# The biaxial strain in the (0001) plane at which LaYScAlO6 (R3) reaches a chosen minimum direct gap

For LaYScAlO6 (R3), the minimum direct gap is to be brought to 4.7 eV, within 0.1 eV, by choosing the biaxial strain in the (0001) plane. Calculations with PBEsol in SIESTA 5.4.2 at different settings settle the question. Calculations are available only at -0.8, 0, +0.8 and +1.6 %, so the answer has to be chosen from among these settings.

Starting at 0 %, the result is 4.5 eV. This is too low, and with a single run it is not clear which way to go, so a second run is made at +1.6 %. It gives 4.2 eV. A straight line through the last two runs reaches the target at about -1.07 %. The nearest available setting is -0.8 %, which gives 4.7 eV. This meets the target of 4.7 eV within the tolerance, which ends the search.